The task is to find, among 12 crystals that contain molybdenum, a crystal with a minimum direct gap of 2.85 eV give or take 0.10 eV. We work through the candidates one by one, using LAK in VASP. For the geometry, we relied on structures that had already been relaxed with PBEsol. The mean atomic mass of the candidates is already available and is listed here.

| candidate | mean atomic mass (u) |
|---|---|
| WMoO6 (P4cc) | 47.0 |
| W3MoO12 (P4) | 52.5 |
| WMoO6 (I4/mmm) | 47.0 |
| Na2TiMoO6 (R3) | 28.6 |
| CaTiMoO6 (P312) | 31.1 |
| WMoO6 (Cmcm) | 47.0 |
| Na2MoSnO6 (R-3) | 35.7 |
| W2MoO9 (P4/mmm) | 50.6 |
| Ba2CaMoO6 (I4/m) | 50.7 |
| CaHfMoO6 (P312) | 45.6 |
| Li4CrMoO8 (Amm2) | 21.7 |
| Na2HfMoO6 (R3) | 41.6 |

For crystals that contain molybdenum, earlier results point to an opposite trend: a higher mean atomic mass mostly means a smaller minimum direct gap. That trend guides our choice. We begin with W3MoO12, which gives 1.17 eV. The value lies below the target, so we turn to CaTiMoO6, whose mean atomic mass of 31.1 u is lower. It comes out at 3.25 eV. A straight line through the last two results puts the target at a mean atomic mass of about 35.2 u. Of the candidates left, Na2MoSnO6 comes nearest (35.7 u), and it gives 2.91 eV. That does it: Na2MoSnO6 gives 2.91 eV, close enough to 2.85 eV, and we needed three runs.